Objective: a density of 5.38 g/cm³ ± 0.01 g/cm³ for AlGa2InSbAs3 (Pmm2), reached by adjusting the biaxial strain in the (010) plane. Method: GFN1-xTB, run in tblite. The available settings are limited to -4.5, -3, -1.5 and 0 %, and no runs are possible in between.

Run 1 at 0 %: 5.29 g/cm³.

Status: the value is too low. It is known that stretching a crystal usually lowers its density. Setting -1.5 % lies on the side this indicates, and its result is 5.38 g/cm³.

The search ends here, since the result is close enough to the target. Total: two runs.